Which of 10 tin-doped crystals has a substitution energy of 1.14 eV, within 0.06 eV? To find out, I calculated the substitution energy for one candidate at a time. I used PET-OMat-S in UPET. We begin with known values. The following table gives the change in volume per atom of each candidate from earlier calculations.

<table>
<tr><th>candidate</th><th>crystal structure</th><th>defect</th><th>change in volume (%)</th></tr>
<tr><td>AlGa2As2P</td><td>P3m1</td><td>Sn-doped, cell of 24 atoms</td><td>2.2</td></tr>
<tr><td>W2Si3Ge</td><td>I4_1md</td><td>Sn-doped, cell of 24 atoms</td><td>2.9</td></tr>
<tr><td>Li3Ga2</td><td>R-3m</td><td>Sn-doped, cell of 35 atoms</td><td>2.2</td></tr>
<tr><td>AlGaIn2O6</td><td>P-6m2</td><td>Sn-doped, cell of 30 atoms</td><td>0.8</td></tr>
<tr><td>Sr3SiO</td><td>Pnma</td><td>Sn-doped, cell of 40 atoms</td><td>0.9</td></tr>
<tr><td>Al3InAs3P</td><td>Cm</td><td>Sn-doped, cell of 32 atoms</td><td>0.2</td></tr>
<tr><td>Al2GaInP4</td><td>P-42m</td><td>Sn-doped, cell of 32 atoms</td><td>−0.1</td></tr>
<tr><td>Al3In2CuO8</td><td>Cm</td><td>Sn-doped, cell of 28 atoms</td><td>1.4</td></tr>
<tr><td>In3SbP2</td><td>P3m1</td><td>Sn-doped, cell of 24 atoms</td><td>−0.3</td></tr>
<tr><td>Al5Ga2Sb2As5</td><td>R3m</td><td>Sn-doped, cell of 42 atoms</td><td>1.3</td></tr>
</table>

Among tin-doped crystals, a larger change in volume per atom mostly goes with a higher substitution energy. This is known from earlier results. It helps us choose the next candidate.

The first crystal to be calculated is Sn-doped Al3InAs3P. It gives 0.66 eV. This is too low. The next choice is Sn-doped Sr3SiO, which has a larger change in volume per atom of 0.9 %. Its result is −0.80 eV. The result for Sn-doped Sr3SiO is further from the target than before. The rule of thumb predicted the opposite. So the change in volume per atom does not explain everything. The search continues from here. Since the value is too low, the search moves to a larger change in volume per atom. The next candidate is Sn-doped W2Si3Ge, with 2.9 %. It gives 1.94 eV. Since the value is too high, the search moves to a smaller change in volume per atom. The next candidate is Sn-doped AlGa2As2P, with 2.2 %. It gives 1.53 eV. I drew a straight line through the last two results. It meets the target at a change in volume per atom of roughly 1.5 %. Sn-doped Al3In2CuO8 is nearest to this, with 1.4 %, and gives 1.13 eV. The result lies within the tolerance. This crystal is the answer, found after five runs.